I want to find the pressure at which Al2O3 (corundum) has a band gap of 6.35 eV, within 0.01 eV. For this, I run LDA calculations in the unnamed plane-wave code. I can run the calculations only at the following settings: -2, -1, 0, 0.9, 2.1, 4.5, 9, 15, 22.5 and 30 GPa.

My first calculation is at 0 GPa, with a result of 6.43 eV. The value is too high, but I do not yet know the direction. At -2 GPa, I obtain 6.33 eV.

The results at -2 GPa and 0 GPa bracket the target. Next I take -1 GPa, between the two, with a result of 6.38 eV. No available setting meets the tolerance. The target of 6.35 eV lies between the results for -2 GPa and -1 GPa, which are neighbouring settings, but neither result is close enough. The closer of the two is -2 GPa, at 6.33 eV. A straight line between the two results reaches 6.35 eV at about -1.60 GPa.